Candidates: 10 crystals that contain fluorine. The band gap of each is calculated in turn with PBE0 in VASP until one reaches 4.596 eV within 0.200 eV. Before these calculations, all structures had been relaxed with r2SCAN.

For guidance, the already known mean atomic mass of the candidates is tabulated below.

| candidate | structure | mean atomic mass (u) |
|---|---|---|
| K3ScCl4F2 | I4/mmm | 34 |
| Ag5Cl4F | I4/mmm | 70 |
| Cs2PtI3F3 | Fmm2 | 100 |
| Na2CrNiF7 | Imma | 26 |
| Li3ScCl4F2 | I4/mmm | 25 |
| Na3CrF6 | P-31c | 23 |
| Cs2PtBr3F3 | Fmm2 | 84 |
| ScAg3Cl4F2 | I4/mmm | 55 |
| TiCoF6 | P4/mmm | 28 |
| Cs2PtCl3F3 | Fmm2 | 69 |

Within crystals that contain fluorine, earlier results link a higher mean atomic mass to a smaller band gap in most cases. The selection relies on this. Starting with Cs2PtBr3F3, the calculated band gap is 3.366 eV. The result is below the target, so the next candidate has a lower mean atomic mass: Cs2PtCl3F3, at 69 u. It gives 4.323 eV. The last value is too low. Moving to a lower mean atomic mass, the next candidate is K3ScCl4F2, with 34 u. It gives 6.313 eV. Since the value exceeds the target, ScAg3Cl4F2 is chosen next for its higher mean atomic mass of 55 u. Result: 4.939 eV. Search closed without a match. The results so far and the search rule place the wanted crystal at a mean atomic mass between 55 u and 69 u. None of the untried candidates falls in that interval. Closest result: Cs2PtCl3F3, at 4.323 eV.